The task is to pick, from 15 crystals that contain strontium, the one whose volume per atom is 26.116 Å³ within 0.700 Å³. We work through the candidates one by one, using PET-MAD-S 1.6 in UPET.

Here is the mean atomic mass of each candidate, known before the search begins.

```
candidate   structure  mean atomic mass (u)
SrCaHf2O6      P4/mmm                 58.07
SrCd2As2        P-3m1                 92.46
Sr2Ag2BiAs      P-6m2                112.48
SrZn2N2         P-3m1                 49.28
SrCdSn2          Amm2                109.36
SrLiN        P4_2/mmc                 36.19
SrSnO2            R3m                 59.58
Sr2ScVO6       P4/mmm                 36.71
SrMg2Sb2        P-3m1                 75.95
SrZnNF         P4/nmm                 46.50
Sr2PH          P4/mmm                 51.81
SrCuAgSi          R3m                 71.78
SrCaPI         P4/mmm                 71.39
Ba2SrWO6          R-3                 64.21
BaSrMg4Bi4      P-3m1                115.81
```

For crystals that contain strontium, earlier results suggest that a higher mean atomic mass usually goes with a larger volume per atom. This helps us decide which candidate to try.

1. Our first calculation is for BaSrMg4Bi4, with a result of 33.492 Å³.
2. Too high. The next candidate should have a lower mean atomic mass, so we take SrCd2As2, at 92.46 u, and get 25.828 Å³.

We are now close enough to the target of 26.116 Å³, and this crystal is the one we wanted.